## Searching crystals of space group Imm2 for a chosen effective electron mass

We have 11 crystals of space group Imm2. We want one with an effective electron mass of 0.6 mₑ, give or take 0.1 mₑ. Each candidate is calculated separately with PBEsol in VASP 6.6.1. For each candidate, the band gap has been calculated before. These values are collected below.

| candidate | band gap (eV) |
|---|---|
| KLiGe2 | 0.4 |
| Al3Ga2As3P2 | 1.3 |
| BaGe6N8 | 2.9 |
| Zn5Te2Se3 | 0.8 |
| Y2Sc2GaIn2N7 | 1.2 |
| Al3B2As3P2 | 0.3 |
| BaZrAl2O6 | 3.3 |
| Y3AlInN5 | 0.8 |
| Cs5RbO6 | 1.7 |
| BaSrCdO3 | 0.7 |
| SrZrAl2O6 | 3.5 |

For crystals of space group Imm2, a larger band gap mostly goes with a larger effective electron mass. Earlier results show this. It helps us pick the next candidate.

The search starts at Y2Sc2GaIn2N7. There the effective electron mass is 0.4 mₑ. The result is below what we want. We turn to Cs5RbO6, which has a larger band gap of 1.7 eV. Its calculation gives 0.6 mₑ. This is the crystal we were looking for. The search stops here.